We searched 10 crystals that contain iron for a maximum atomic spin moment of 3.3 μB within 0.1 μB, running PBE+D2 in Quantum ESPRESSO 7.5 on one candidate at a time. The geometries used here came from an earlier relaxation with PBEsol.

The table below lists the density of states near the Fermi level of each candidate from earlier calculations.

```
candidate	DOS within 0.2 eV of the Fermi level (states/eV per atom)
FeCo (CsCl type)	0.682
FeCoNi2 (R-3m)	1.004
Sr2MnFeO6 (P4/mmm)	0.247
GaFe3C (Pm-3m)	0.832
ZnFe3C (Pm-3m)	0.692
FeCoNi (P3m1)	1.188
FeCoNiPd (Pmmm)	0.720
Cd2FeAgO4 (P2/m)	0.264
FeCo2 (P-3m1)	0.975
AlFe3C (Pm-3m)	0.907
```

For crystals that contain iron, a higher density of states near the Fermi level had mostly come with a smaller maximum atomic spin moment in earlier results, so the search followed that trend.

We started with FeCo2, which gave 2.4 μB.

To bring the value up, we picked FeCo, with a lower density of states near the Fermi level of 0.682 states/eV per atom, and obtained 2.8 μB.

The linear estimate pointed to a density of states near the Fermi level of about 0.316 states/eV per atom. Among the remaining candidates, Cd2FeAgO4 was nearest with 0.264 states/eV per atom, and it gave 3.3 μB.

This crystal was the one sought, which ended the search.